At which biaxial strain in the (0001) plane does the band gap of AlGa4P5 (R3m) come to 1.128 eV, within 0.020 eV? Calculations with PBEsol in VASP 6.6.1 answer the question. The data set contains runs at 0, +0.8, +1.6 and +2.4 % only.

We start at 0 % and obtain 1.444 eV.

A value that is too high at the outermost setting leaves only one direction open. The search therefore tries +1.6 % next and obtains 1.320 eV.

We keep the direction and extend the step to +2.4 %, which returns 1.137 eV.

This value falls within the tolerance of the target, so the search ends here after three runs.